Which of these 13 crystals that contain scandium reaches a mean nearest-neighbour distance of 2.61 Å (within 0.02 Å)? We check one candidate after another with r2SCAN calculations in VASP. For each candidate the mean atomic mass is already available:

| candidate | structure | mean atomic mass (u) |
|---|---|---|
| YSc3Al2N6 | P-3m1 | 30.15 |
| ScGaIn4N6 | Cm | 54.83 |
| LuScNb2O8 | P2 | 44.48 |
| Sc2GaInCd2C4 | I-42m | 54.73 |
| ScTlF4 | P4/mmm | 54.22 |
| Sc2AlGa3N6 | P2/m | 34.18 |
| Sc2Ni2Sn | P4/mbm | 65.20 |
| YSc2In3N6 | Cm | 50.61 |
| ScTaRu2Si2 | Pmn2_1 | 80.70 |
| KScTi2O6 | Pmm2 | 27.58 |
| YScGaN3 | Imm2 | 40.93 |
| LaMgScO4 | Aem2 | 38.88 |
| La2Sc2N3F3 | Pm | 46.67 |

In earlier results for crystals that contain scandium, the crystals with a larger mean nearest-neighbour distance were mostly the ones with a higher mean atomic mass, so we use the mean atomic mass to guide the search. Our first calculation is for YSc3Al2N6. The result is 2.19 Å. That is too low, so we pick a crystal with a higher mean atomic mass next: Sc2Ni2Sn, whose mean atomic mass is 65.20 u. It gives 2.61 Å. The result falls inside the tolerance, so this crystal is the one we were after.